Calculations at the PET-MAD-S 1.6 level in UPET 0.3.1 are used here to find at which strain along [0001] under uniaxial stress the mean nearest-neighbour distance of Ti3AlC2 (P6_3/mmc) equals 2.234 Å, within 0.001 Å. The available settings are -1.5, 0, +1.5 and +3 %, and runs at settings in between are not possible.

The search begins at +3 %, which gives 2.247 Å. Our value at this stage is too high, and stretching a crystal usually moves its atoms apart. The next setting is therefore 0 %, with a result of 2.234 Å. That is close enough to 2.234 Å, and the search stops after two runs.